Target: minimum direct gap of 1.08 eV (tolerance 0.10 eV). Candidates: 14 crystals that contain nitrogen. Method: r2SCAN, the unnamed code, one candidate per run. Before the property calculations, each structure was relaxed with PBEsol. Mean atomic mass is already known for each candidate:

```
candidate  structure  mean atomic mass (u)
Hf2GeN4           Pm                 69.38
ScBN2             Cm                 20.95
Sc3InN4         R-3m                 38.21
Ga3AlN4           Cm                 36.52
GaAlN2        Pmc2_1                 31.18
Ge3N4          I-43d                 39.13
GaIn3N4          R3m                 58.78
ScAlN2          C2/m                 24.99
Al2GaInN4        I-4                 36.82
SrTaNO2       Pmc2_1                 62.91
Si3Ge3N8         P-6                 29.59
Ge3Sn3N8          Pm                 49.01
MgSiN2         I-42d                 20.10
Si3Ge3N8          Pm                 29.59
```

The choice of the next candidate follows a trend seen in earlier results for crystals that contain nitrogen: a higher mean atomic mass mostly comes with a smaller minimum direct gap. The first candidate is Sc3InN4. Its minimum direct gap is 2.06 eV. The result exceeds the target. The next choice, Ge3Sn3N8, has a higher mean atomic mass of 49.01 u and gives 1.13 eV. This crystal is the one that was looked for.